# Picking a crystal by its electron affinity from among films with (110) faces

I had 13 films with (110) faces and wanted one with an electron affinity of 3.2 eV, give or take 0.1 eV. Using PBE in GPAW 26.7.0, I calculated the electron affinity for one candidate after another.

For each candidate, the band gap is known from earlier calculations. Here are the values.

\begin{tabular}{lrrr}
\hline
candidate & crystal structure & film & band gap (eV) \\
\hline
SrS(110) & rock salt & 16.9 Å & 2.2 \\
Al2O3(110) & C2/m & 8.6 Å & 3.2 \\
BeSiN2(110) & I-42d & 7.2 Å & 2.3 \\
BeS(110) & zinc blende & 5.2 Å & 2.2 \\
CuBS2(110) & I-42d & 5.3 Å & 1.2 \\
MgHf2IN3(110) & P4/mmm & 4.5 Å & 1.3 \\
HgSe(110) & zinc blende & 15.5 Å & 0.2 \\
ZnGeP2(110) & I-42d & 7.8 Å & 0.7 \\
NaAlAsI(110) & Fmmm & 5.9 Å & 0.7 \\
SiSnC2(110) & I-42d & 10.1 Å & 0.5 \\
NaH(110) & rock salt & 3.4 Å & 2.9 \\
LiCl(110) & rock salt & 3.6 Å & 5.2 \\
MgO(110) & rock salt & 12.0 Å & 2.1 \\
\hline
\end{tabular}

In earlier results for films with (110) faces, a larger band gap is mostly paired with a smaller electron affinity. I used that pattern to decide which candidate to try.

1. The search opens with ZnGeP2(110), whose electron affinity turns out to be 4.6 eV.
2. The result is above the target, so I picked BeSiN2(110), whose band gap is larger at 2.3 eV. It gives 3.7 eV.
3. A linear estimate points to a band gap of roughly 3.2 eV. Among the remaining crystals, Al2O3(110) is closest at 3.2 eV, and its result is 3.3 eV.

That meets the target of 3.2 eV, so this crystal is the one.